## How the biaxial strain in the (001) plane sets the mean nearest-neighbour distance of CdTe (zinc blende)

Suppose we need the mean nearest-neighbour distance of CdTe (zinc blende) to be 2.830 Å, to within 0.001 Å. At which biaxial strain in the (001) plane does that happen? Calculations with PBEsol in VASP can tell us. Before you choose, check which settings are available. The calculations exist only for 0, +1, +2 and +3 %.

The first calculation, at 0 %, gives 2.812 Å. So far the value is too low. Since stretching a crystal usually moves its atoms apart, the next setting should lie on the side this points to, so we try +2 %. It gives 2.824 Å.

Using a straight line through the two latest results, the estimate is about +3.0 %. The closest setting we can use is +3 %, and it yields 2.830 Å. We are now within the tolerance, which ends the search after three runs.

Here is a summary of all the runs, arranged in the order in which they were performed.

```
strain (%),mean nearest-neighbour distance (Å)
0,2.812
2,2.824
3,2.830
```